# Finding the pressure that gives KLaZr2O6 (I-42m) a target lattice parameter c

For KLaZr2O6 (I-42m), the lattice parameter c should come to 8.2995 Å, within 0.0020 Å. Calculations with LDA in Quantum ESPRESSO determine the pressure needed. Calculations are available only at the following settings: 0, 1.5, 3 and 4.5 GPa.

At 0 GPa, the result is 8.3307 Å. So far the result is too high. It is known that pressure usually shortens the lattice parameters. The search therefore continues with 3 GPa and obtains 8.2989 Å. With this value inside the tolerance, no further runs are needed. Exactly 8.2995 Å would follow at about 2.94 GPa, interpolated between the runs.